### The band gap of KLaTi2O6 (P4/mmm) as a function of biaxial strain in the (001) plane

The question addressed here is at which biaxial strain in the (001) plane the band gap of KLaTi2O6 (P4/mmm) equals 1.72 eV to within 0.01 eV. Calculations with WC in GPAW 26.7.0 are used to answer it. Geometries were taken from a prior relaxation with PBEsol. The available runs are restricted to the settings -2.4, -1.2, 0, +1.2 and +2.4 %.

At 0 %, the first run yields 1.85 eV. The result lies above the target. To establish the direction, a second calculation is carried out at -1.2 %, which yields 1.93 eV. Drawing a straight line through the two most recent results gives about +2.0 % for the target. The run at +2.4 %, the nearest available setting, gives 1.72 eV. With this result the target of 1.72 eV is met within the tolerance, and the search ends.